## Matching a desired band gap within a set of films with (010) faces that contain nitrogen

Which of 14 films with (010) faces that contain nitrogen has a band gap of 0.7 eV, within 0.1 eV? To find out, we calculate the band gap of one candidate after another with PBEsol in VASP. Previous calculations have established the mean nearest-neighbour distance of each candidate. These values are collected here.

| candidate | crystal structure | film | mean nearest-neighbour distance (Å) |
|---|---|---|---|
| YScInN3(010) | Imm2 | 9.4 Å | 2.2579 |
| Ta2Nb2CN3(010) | C2/m | 6.0 Å | 2.0662 |
| KSeCN(010) | Pbcm | 13.4 Å | 1.7605 |
| VW2CN2(010) | Amm2 | 7.1 Å | 2.0657 |
| YGa2InN4(010) | – | 12 Å, Y at the surface | 2.0015 |
| GaAl3N4(010) | Cm | 4.7 Å | 1.8334 |
| ScAl3N4(010) | Cm | 4.8 Å | 1.8541 |
| AlGa2N3(010) | Imm2 | 14.2 Å | 1.8915 |
| Ti2Mo2CN(010) | Imm2 | 4.2 Å | 2.0356 |
| B4PN3(010) | Cm | 6.5 Å | 1.5219 |
| LaCN2Cl(010) | P2_1/m | 6.0 Å | 1.7725 |
| KCSN(010) | Pbcm | 13.1 Å | 1.7131 |
| InAlN2(010) | Pna2_1 | 6.6 Å | 1.8984 |
| B2AsN(010) | C2/m | 6.6 Å | 1.6025 |

For films with (010) faces that contain nitrogen, previous results indicate that the band gap is mostly smaller where the mean nearest-neighbour distance is larger. This trend is used to choose candidates. For Ta2Nb2CN3(010), the first crystal calculated, the result is 0.0 eV. The result lies below the target. We therefore move to a smaller mean nearest-neighbour distance and calculate YGa2InN4(010) (2.0015 Å), which yields 0.7 eV. The search is complete after two runs, with this crystal as the result.